Identifying a crystal of specified band gap among crystals that contain sulfur

The question addressed is which of 16 crystals that contain sulfur reaches a band gap of 2.131 eV, within 0.100 eV. The band gap is obtained candidate by candidate from HSE06 calculations in Quantum ESPRESSO 7.5. Structural relaxation was carried out beforehand with a different method, PBEsol. Known values of the mean atomic mass are listed for each candidate in the table below.

| candidate | structure | mean atomic mass (u) |
|---|---|---|
| CsRbSI3Br3 | R3m | 96.8 |
| Li2ZnSiS4 | I-4 | 29.4 |
| K2S | antifluorite | 36.8 |
| KHS | Pmc2_1 | 24.1 |
| K5Na3S4 | P-43m | 32.7 |
| RbLiS2 | P3m1 | 39.1 |
| ZnS | wurtzite | 48.7 |
| NaLiS2 | P3m1 | 23.5 |
| MgS | zinc blende | 28.2 |
| ZnAu2SiS4 | I-4 | 77.0 |
| NaS | P6_3/mmc | 27.5 |
| CdS | zinc blende | 72.2 |
| BaS | rock salt | 84.7 |
| K2CdSiS4 | I-42m | 43.4 |
| Hf2SN2 | P6_3/mmc | 83.4 |
| BeHgS2 | P-4m2 | 68.4 |

For crystals that contain sulfur, earlier results indicate that the band gap is mostly smaller where the mean atomic mass is higher. This trend is used to choose the next candidate.

For K2CdSiS4, the first candidate, the band gap comes out as 2.554 eV. As the result exceeds the target, the next candidate should have a higher mean atomic mass. BeHgS2, at 68.4 u, is chosen and yields 2.102 eV. Accordingly, this is the crystal sought, and the search is concluded.